The aim was to find the biaxial strain in the (001) plane that brings the mean nearest-neighbour distance of InHF2 (P4/mmm) to 2.02 Å, within a tolerance of 0.01 Å, on the basis of PBE calculations carried out in Quantum ESPRESSO 7.5. Runs can be carried out only at -1.5, 0, +1.5 and +3 %, with no intermediate settings.

The search starts at 0 % with a result of 1.99 Å. It is known that stretching a crystal usually moves its atoms apart. As the value reached so far is too low, the search moves to the side this points to, where +1.5 % gives 2.00 Å. Moving in the same direction to +3 %, since the last step had not gone far enough, we find 2.02 Å. This value is within the tolerance, so the search ends after three runs.